Band gap of BN (zinc blende) as a function of pressure

The workflow varies the pressure for BN (zinc blende). It stops when the calculated band gap is within 0.005 eV of 6.071 eV. All runs use G0W0@PBE in ABINIT 10.8.3. Structure relaxation was done in a separate step with PBEsol. Runs are possible only at the following settings: 0, 5, 10 and 20 GPa.

The first run is at 0 GPa. It gives 6.044 eV.

With 5 GPa, the second run gives 6.071 eV. It is chosen because the first run, made at the end of the range, gave a value that is too low. Only one side of the range was left to search.

This meets the tolerance. The workflow ends the search.